For Co2PdPt (Cmmm), the question is which strain along [001] under uniaxial stress yields a volume per atom of 13.42 Å³, within 0.01 Å³. The answer is sought through PET-OMat-S calculations performed with UPET. The runs were restricted to -2, -1, 0, +1 and +2 %, and no other settings can be evaluated.

Starting at 0 %, the value obtained is 13.36 Å³.

At this stage the result is too low. It is known that stretching a crystal usually gives it more volume. The search therefore moves to +1 %, where the value is 13.42 Å³. The target is thereby reached within the tolerance, which ends the search after a total of two runs.